**Search for a target formation energy among crystals of space group P-3m1**

Which of 16 crystals of space group P-3m1 has a formation energy of -1.708 eV/atom, to within 0.100 eV/atom? The formation energy is obtained candidate by candidate from r2SCAN calculations in VASP 6.6.1.

Earlier calculations give the mean nearest-neighbour distance of each candidate, as listed in the following table.

| candidate | mean nearest-neighbour distance (Å) |
|---|---|
| Cd3Se2S | 2.80 |
| Cs4PdPtC4 | 2.24 |
| LaBiO3 | 2.40 |
| ZrTa2N3 | 2.21 |
| Ta2CrC3 | 2.18 |
| CsKBr2 | 3.42 |
| Ta3Nb3B4C2 | 2.27 |
| Fe3Co2Pd | 2.45 |
| HfTi2CN2 | 2.17 |
| RuMo | 2.68 |
| Cd2SnTe2Se | 2.99 |
| Ca3Sc2HfO9 | 2.15 |
| Ta5NbC6 | 2.23 |
| HfSiO4 | 1.74 |
| TiNb2N3 | 2.16 |
| Zr2NbO6 | 2.17 |

Among crystals of space group P-3m1, a larger mean nearest-neighbour distance has in earlier results mostly gone together with a higher formation energy, and the selection follows this relation. The first candidate is ZrTa2N3, with a formation energy of -1.330 eV/atom. As the result exceeds the target, the next candidate has a smaller mean nearest-neighbour distance. This is Ca3Sc2HfO9, at 2.15 Å, which gives -3.139 eV/atom. The value lies below the target. The search therefore moves to Ta2CrC3, with a larger mean nearest-neighbour distance of 2.18 Å, and obtains -0.473 eV/atom. A result above the target calls for a crystal with a smaller mean nearest-neighbour distance. The next candidate, HfTi2CN2 (2.17 Å), gives -1.697 eV/atom. The result matches the target of -1.708 eV/atom within the tolerance, so this is the crystal that was looked for.